# Finding the share of Te replaced by S that gives WTe2 (single layer) a chosen mean nearest-neighbour distance

My aim was to find the share of Te replaced by S for which the mean nearest-neighbour distance of WTe2 (single layer) comes to 2.397 Å with an accuracy of 0.010 Å. I did this with PBEsol in GPAW. Only 0, 33.3, 66.7, 83.3 and 100 % could be used as settings in my runs.

For a starting point I chose 66.7 %. This gave 2.468 Å. The value was above the target, but with only one run I did not know in which direction to change the setting. I therefore tried 0 % next and got 2.708 Å. From a linear estimate based on the last two runs, the target should be at about 86 %. I ran the closest available setting, 83.3 %, and got 2.433 Å. Using the last two runs for a linear estimate, I expected the target at roughly 94 %. At 100 %, the closest setting I had, the result was 2.400 Å. The result is within the tolerance, which ended the search after four runs.